**Search over biaxial strain in the (0001) plane for a chosen band gap of Sn4Se3S5 (P3m1)**

I want the biaxial strain in the (0001) plane that brings the band gap of Sn4Se3S5 (P3m1) to 1.24 eV, within 0.02 eV, and I find it through B3LYP calculations in VASP 6.6.1. I took the structures from an earlier relaxation with PBE+D3(BJ). The available settings are -4.5, -3, -1.5 and 0 %. I cannot run the calculation at any other value.

My first run is at 0 % and gives 1.32 eV.

Because the first run, at the end of the range, gave a value that was too high, I could only move in one direction. I chose −1.5 % and obtained 1.20 eV. Between the neighbouring settings −1.5 % and 0 % the result passes 1.24 eV, but it lands within the tolerance at neither. The nearest result is 1.20 eV, at −1.5 %. A straight-line estimate places the target at about −1.0 %.